## Finding the strain along [0001] under uniaxial stress that gives InAs (wurtzite) the wanted band gap

Which strain along [0001] under uniaxial stress gives InAs (wurtzite) a band gap of 0.907 eV, within 0.010 eV? Calculations with PBE0 in VASP settle this. We can run the calculations only at 0, +1, +2 and +3 %.

We begin with 0 %, which gives 1.099 eV. Our first run sits at an extreme setting, and its value comes out too high. Only settings on one side remain, so we try +2 % next, which gives 0.963 eV.

A straight line through the last two runs reaches the target at about +2.8 %. The nearest available setting is +3 %, which gives 0.904 eV. This meets the target of 0.907 eV within the tolerance, which ends the search after three runs.

The table gives the full list of runs in the order in which they were made.

```
strain (%)	band gap (eV)
0	1.099
2	0.963
3	0.904
```